At what pressure does Si2GeO6 (C222) have a lattice parameter b of 8.994 Å, within 0.020 Å? This is determined by calculation, using rigid-ion Morse in LAMMPS 22 Jul 2025. The settings that can be calculated are 0, 3, 6, 9 and 12 GPa. Values in between cannot be run.

At 12 GPa the result is 8.806 Å. The result stands too low, and pressure usually shortens the lattice parameters. On that basis 9 GPa is chosen next and gives 8.898 Å. A straight line through the last two runs reaches the target at about 5.9 GPa. The nearest available setting is 6 GPa, which gives 8.984 Å. This is within tolerance of the target, so the search ends after three runs.